### Finding a target maximum zone-centre phonon frequency without LO shift among crystals of space group Pnma

Task: which of 15 crystals of space group Pnma has a maximum zone-centre phonon frequency without LO shift of 140 cm⁻¹, within 30 cm⁻¹? We calculate the maximum zone-centre phonon frequency without LO shift with PBEsol in VASP 6.6.1, one candidate at a time.

Earlier calculations give the bulk modulus of each candidate. The table lists them.

| candidate | bulk modulus (GPa) |
|---|---|
| TaPdSi | 224.1 |
| ZrPtSi | 200.1 |
| PtSi | 196.8 |
| TiB | 218.3 |
| HfPdSi | 186.0 |
| TiPdSi | 182.3 |
| TiNiSi | 186.7 |
| SrZrO3 | 160.7 |
| CoB | 331.8 |
| BaBr2 | 28.4 |
| TiPtSi | 205.9 |
| HfRuSi | 208.8 |
| Sr2Si | 30.8 |
| LuPtSi | 154.9 |
| Sr2Pb | 23.4 |

Earlier results for crystals of space group Pnma show a pattern. Those with a higher bulk modulus mostly have a higher maximum zone-centre phonon frequency without LO shift. This guides our choice.

For ZrPtSi, the first candidate, the maximum zone-centre phonon frequency without LO shift is 385 cm⁻¹.

The result is too high. Next comes a crystal with a lower bulk modulus. We take LuPtSi (154.9 GPa) and get 355 cm⁻¹.

This is too high. So we pick a crystal with a lower bulk modulus: Sr2Si, with 30.8 GPa. It gives 231 cm⁻¹.

The result is too high, so we go to a lower bulk modulus. The next candidate is Sr2Pb (bulk modulus 23.4 GPa). We get 132 cm⁻¹.

The search ends here, after four runs. This is the crystal we looked for.